Finding a crystal with a set band gap among crystals that contain zinc

Candidates: 9 crystals that contain zinc. Wanted: a band gap of 0.4 eV, allowing 0.1 eV. Each is calculated in turn with optB88-vdW in Quantum ESPRESSO. Geometries: taken from a prior relaxation with PBEsol.

Each candidate's mean atomic mass, known beforehand, is listed below.

| candidate | structure | mean atomic mass (u) |
|---|---|---|
| ZnS | zinc blende | 48.7 |
| MgZnTeSe | R3m | 74.1 |
| YZn5 | P6/mmm | 69.3 |
| Mg4ZnO5 | I4/m | 24.3 |
| LaZn5 | P6/mmm | 77.6 |
| Ba2ZnWO6 | Fm-3m | 62.0 |
| Ba2ZnMoO6 | Fm-3m | 53.2 |
| MgZnSe2 | R3m | 61.9 |
| Mg2Zn2TeSe3 | R3m | 68.0 |

For crystals that contain zinc, a higher mean atomic mass has mostly gone with a smaller band gap in earlier results. This guides the choice here.

Started with Ba2ZnWO6. Its band gap comes out at 3.1 eV. Result above target. Next candidate LaZn5, whose mean atomic mass of 77.6 u is higher. It gives 0.0 eV. The last two results, joined by a straight line, meet the target at a mean atomic mass of about 75.6 u. Of the remaining crystals, MgZnTeSe (74.1 u) is closest. It gives 0.4 eV. Match found: this is the crystal that was looked for. Search closed.